The aim is to find, among 13 crystals that contain ruthenium, a crystal whose density of states near the Fermi level is within 0.040 states/eV per atom of 1.219 states/eV per atom. Each candidate is calculated in turn with PBEsol in VASP 6.6.1. The table lists the mean nearest-neighbour distance of each candidate from previous calculations.

```
candidate           mean nearest-neighbour distance (Å)
TiAl2RuW (I4mm)                                  2.6236
CoRuSi2 (P2_1)                                   2.3239
NbCoRhRu (Pmmm)                                  2.6502
Ru3Sn2 (R-3m)                                    2.6825
SrCaRu2O6 (Imm2)                                 2.0517
Pd3PtRu2Si3 (Amm2)                               2.4078
IrRuGePb (P4mm)                                  2.6707
TaNbRuN3 (Amm2)                                  2.1488
CoRuSi4 (R-3m)                                   2.3034
Al4Ru3 (Cm)                                      2.5049
RuWCN (P-6m2)                                    2.1413
Al3PtRu2 (Cmmm)                                  2.5645
PtRu (R-3m)                                      2.7113
```

For crystals that contain ruthenium, earlier results indicate that the density of states near the Fermi level is mostly higher where the mean nearest-neighbour distance is larger. This guides the choice.

First, RuWCN is calculated, giving 0.650 states/eV per atom.

The value falls short of the target, so Al3PtRu2, with a larger mean nearest-neighbour distance of 2.5645 Å, comes next and gives 0.273 states/eV per atom.

The result for Al3PtRu2 runs against the rule of thumb and lies further from the target, so more than the mean nearest-neighbour distance matters. We continue. Since the result is too low, we turn to a larger mean nearest-neighbour distance and take PtRu (2.7113 Å). It gives 1.386 states/eV per atom.

A straight line through the last two points gives a mean nearest-neighbour distance of about 2.6893 Å. We take Ru3Sn2, whose mean nearest-neighbour distance of 2.6825 Å is nearest among those left, and obtain 1.237 states/eV per atom.

This is the crystal sought, and the search ends.